Tuning the volume per atom of Ba2TiSnO6 (P4/mmm) by biaxial strain in the (001) plane

This search seeks the biaxial strain in the (001) plane for which Ba2TiSnO6 (P4/mmm) has a volume per atom of 13.325 Å³, with a tolerance of 0.030 Å³. Each run is an AM05 calculation performed in VASP. Calculations are available only at the following settings: -1, 0, +1 and +2 %.

The first run, at -1 %, gives 13.156 Å³. So far the value is too low. It is known that stretching a crystal usually gives it more volume. The search therefore moves to +1 %, and the result is 13.516 Å³. The last two results, joined by a straight line, point to about -0.1 %. Calculation at the nearest available setting, 0 %, returns 13.334 Å³. With this result inside the tolerance, the search is complete after three runs.